Calculations (LDA, the unnamed code) are used to find at which share of Cd replaced by Zn the Young's modulus of CdTe (zinc blende) equals 68 GPa, to within 1 GPa. Only the settings 0, 25, 50, 75 and 100 % are available for calculation.

The search begins at 25 %, which gives 46 GPa. This is too low. The direction is not known from one run, so a second run is made at 50 %. It gives 52 GPa.

Since the last step fell short, the setting is moved on to 75 %, which gives 59 GPa. Not far enough yet. The next run is at 100 %: 68 GPa. The value is within the tolerance, and the search was stopped here, after four runs.